# Finding a crystal of a chosen longitudinal speed of sound among crystals of space group I4/mmm

Sought: which of 17 crystals of space group I4/mmm has a longitudinal speed of sound of 2.424 km/s, within 0.200 km/s. The longitudinal speed of sound is calculated with PBE in VASP, one candidate at a time. Known mean nearest-neighbour distance of the candidates, from previous calculations:

```
candidate   mean nearest-neighbour distance (Å)
Sc2AlN3                                  2.1023
Ba2TiO4                                  2.2340
TiW2                                     2.7266
Sc3In2N5                                 2.2531
Cs2CdCl2F2                               2.5213
Sr4As2O                                  2.7573
AlFe2W                                   2.5422
NbRe2                                    2.7453
HfTa2C3                                  2.2420
Y2Sc2InN5                                2.2847
CsK3I2Br2                                3.4771
HfTi2CN2                                 2.1297
CrN                                      2.0596
Mn2NiPt                                  2.6381
Fe2Ni                                    2.4873
Sc2TeO2                                  2.3472
TaW2                                     2.7702
```

Among crystals of space group I4/mmm, a larger mean nearest-neighbour distance has mostly gone with a lower longitudinal speed of sound in earlier results. The choice is guided by this.

A first calculation, for Y2Sc2InN5, gives 7.533 km/s. Too high. Next comes CsK3I2Br2, whose mean nearest-neighbour distance is larger (3.4771 Å). Result: 2.471 km/s. This crystal matches the target, so the search is stopped. Total: two runs.